This report tracks a search for the pressure that brings the lattice parameter c of Co3MoSi3Ge (R3) to 8.0794 Å within 0.0030 Å, using PBEsol in VASP. At present, runs can be done only at 0, 2, 4 and 6 GPa.

Starting at 0 GPa gives 8.1415 Å. It is known that pressure usually shortens the lattice parameters. With the value too high, the next setting is 4 GPa, and it gives 8.0977 Å. A straight line through the last two runs reaches the target at about 5.7 GPa. The nearest available setting, 6 GPa, gives 8.0774 Å. That lies within tolerance of the target of 8.0794 Å. The search ends after three runs.